At which share of Hf replaced by Nb does the density of states near the Fermi level of HfB2 (P6/mmm) reach 0.325 states/eV per atom, within 0.010 states/eV per atom? This was determined by RPBE calculations in SIESTA 5.4.2. The geometries were taken from an earlier relaxation performed with PBEsol. The available settings are limited to 0, 25, 50, 75 and 100 %.

A first calculation at 0 % gives a value of 0.089 states/eV per atom. With the first run at the outermost setting and its value too low, only settings on the opposite side are left to consider. The next run, at 50 %, gives 0.242 states/eV per atom. Fitting a straight line to the two most recent points suggests about 77 %. The closest setting that can be used is 75 %, where the result is 0.289 states/eV per atom. The last two runs, joined by a straight line, point to approximately 94 %. At 100 %, the closest available setting, the value is 0.325 states/eV per atom. This value meets the target within the tolerance, and the search is therefore complete.